Which of the crystals of space group C2 that contain tellurium has the wanted density

The task is to pick from 14 crystals of space group C2 that contain tellurium the one whose density is 8.28 g/cm³, to within 0.04 g/cm³. Each candidate in turn is calculated with PBEsol, using the unnamed plane-wave code. The table gives the known mean atomic mass of each candidate.

| candidate | mean atomic mass (u) |
|---|---|
| Zn2Cd4Te3S3 | 88.3 |
| Ga2Cu2Te3S | 85.2 |
| Al2Cu2Te3S | 74.5 |
| Al2Ga2GeSb2Te | 79.6 |
| Sc2GeTe2Se2 | 82.2 |
| Ga2CuAgTe2S2 | 78.8 |
| ZnCd2Te3 | 112.2 |
| ZnHg2Te3 | 141.6 |
| Ga2CuAgTe2Se2 | 90.5 |
| Mg4CdHg5Te10 | 124.4 |
| In2Cu2Te3S | 96.4 |
| Zn5Te2S3 | 67.8 |
| GaFe2AgTe4 | 100.0 |
| AlGaCu2Te2Se2 | 79.6 |

In crystals of space group C2 that contain tellurium, a higher mean atomic mass tends to come with a higher density. Earlier results show this, and it steers the next pick.

The first calculation, for AlGaCu2Te2Se2, gives a density of 5.50 g/cm³. The value is too low. Next comes ZnHg2Te3, whose mean atomic mass is higher, at 141.6 u. It gives 8.27 g/cm³. That matches the target of 8.28 g/cm³. The search ends here.